### Searching crystals of space group P2/c for a target density

Which of 9 crystals of space group P2/c has a density of 9.112 g/cm³, within 0.100 g/cm³? We calculate the density with PBEsol in VASP 6.6.1, one candidate at a time. For every candidate, the mean atomic mass is known in advance:

| candidate | mean atomic mass (u) |
|---|---|
| TaNbBi2O8 | 68 |
| Fe3Co3Ni2 | 58 |
| Hf2SiGeO8 | 49 |
| NbInO4 | 45 |
| LuNbO4 | 55 |
| K3SbO4 | 38 |
| HfWSi4 | 79 |
| BiSb | 165 |
| TiTaSi4 | 57 |

Earlier results for crystals of space group P2/c show a trend: the mean atomic masses and densities mostly rise together. This trend steers the choice of the next candidate.

For TaNbBi2O8, the first candidate, the calculation gives 7.273 g/cm³. That is too low, so the next candidate has a higher mean atomic mass: HfWSi4, at 79 u. It gives 9.059 g/cm³. The result matches the target of 9.112 g/cm³ within the tolerance. This is the crystal the search looks for.